Target: a minimum direct gap of 2.179 eV, within 0.060 eV, among 9 crystals of space group I4/m. Each candidate is calculated with LDA in CP2K, one after the other. The known mean atomic mass of the candidates is as follows.

| candidate | mean atomic mass (u) |
|---|---|
| B2Te5 | 94 |
| YIn4N5 | 62 |
| TiSnPb2O6 | 68 |
| Sc2ZnSiO6 | 28 |
| PbTiO3 | 61 |
| YAl4N5 | 27 |
| In2Te5 | 124 |
| Ga2Te5 | 111 |
| Mg5TeS4 | 38 |

The choice of candidate follows a trend from earlier results for crystals of space group I4/m: where the mean atomic mass is higher, the minimum direct gap is mostly smaller.

1. The first candidate is YIn4N5, with a minimum direct gap of 0.964 eV.
2. The result lies below the target. Next is YAl4N5, whose mean atomic mass of 27 u is lower, and the calculation gives 2.532 eV.
3. From the last two results, a linear estimate puts the target at about 35 u in mean atomic mass. Among those left, Mg5TeS4 is nearest at 38 u, and its result is 1.885 eV.
4. Drawing a straight line through the last two results places the target near a mean atomic mass of 33 u. Next is Sc2ZnSiO6 (28 u), which gives 2.209 eV.

The value meets the target 2.179 eV within the tolerance, so this crystal is the result of the search.